The aim was to find the pressure for which the volume per atom of AuSn (NiAs type) equals 23.46 Å³ within 0.03 Å³. All runs used PBE in ABINIT. Calculations are available only at the following settings: 0, 0.5, 1, 1.5 and 2 GPa.

The first run, at 0 GPa, gives 23.95 Å³. Because pressure lowers the volume per atom, a value that is too high indicates on which side the target lies. The next run was therefore made at 1 GPa and yielded 23.63 Å³. Drawing a straight line through the two most recent runs gives an estimate of about 1.53 GPa. The nearest setting available is 1.5 GPa, which yields 23.48 Å³. The tolerance is thus satisfied, and the search terminates after three runs.